# Screening of crystals of space group R-3m for transverse speed of sound

For 13 crystals of space group R-3m, the question is which one reaches a transverse speed of sound of 2.99 km/s within 0.10 km/s. One candidate after another is calculated with PBEsol, using VASP. Values of the mean nearest-neighbour distance, taken from earlier calculations, are shown for every candidate in the table.

| candidate | mean nearest-neighbour distance (Å) |
|---|---|
| TaPd | 2.8278 |
| Ta2Al3Pt | 2.6373 |
| AgPt | 2.7758 |
| LiTiS2 | 2.4676 |
| Mg6SbAs3 | 2.6764 |
| TiAl2B6 | 1.9392 |
| CaPbSe2 | 2.9787 |
| TaNb2B6 | 1.9977 |
| K4ZnP2 | 2.8112 |
| Mg6As3P | 2.6147 |
| Ba2NCl | 2.8884 |
| Rh | 2.6650 |
| Cs2CdS2O6 | 1.8982 |

Guided by earlier results for crystals of space group R-3m, in which a larger mean nearest-neighbour distance mostly came with a lower transverse speed of sound, the search picks its candidates accordingly.

For the first candidate, Ta2Al3Pt, the transverse speed of sound comes out as 3.26 km/s. Because the last result is too high, Rh is chosen next for its larger mean nearest-neighbour distance, 2.6650 Å. It yields 3.32 km/s. The rule of thumb fails for Rh, whose result moved away from the target, indicating that the mean nearest-neighbour distance does not account for everything. More candidates follow. Since the result exceeds the target, the next candidate is AgPt, with a larger mean nearest-neighbour distance of 2.7758 Å. Its result is 2.02 km/s. From a straight line through the two latest points, a mean nearest-neighbour distance of about 2.6931 Å is expected to meet the target. Next comes Mg6SbAs3, whose mean nearest-neighbour distance of 2.6764 Å is the closest available, with a result of 2.96 km/s. The result matches the target of 2.99 km/s within the tolerance, so this is the crystal that was looked for.